### Share of W replaced by Nb needed for a given lattice parameter a of WMo (CsCl type)

The question is at which share of W replaced by Nb the lattice parameter a of WMo (CsCl type) reaches 3.1429 Å, within 0.0006 Å. Calculations with PBEsol in VASP answer it. Runs are available only at 0, 6.25, 12.5 and 25 %.

Run one is at 12.5 % and gives 3.1487 Å. The value exceeds the target. With only one run the direction is unclear. At 25 %, the second run gives 3.1548 Å. A straight line through the last two runs reaches the target at about 0.6 %. The nearest available setting is 0 %. It gives 3.1429 Å. No further runs are needed. The tolerance is met.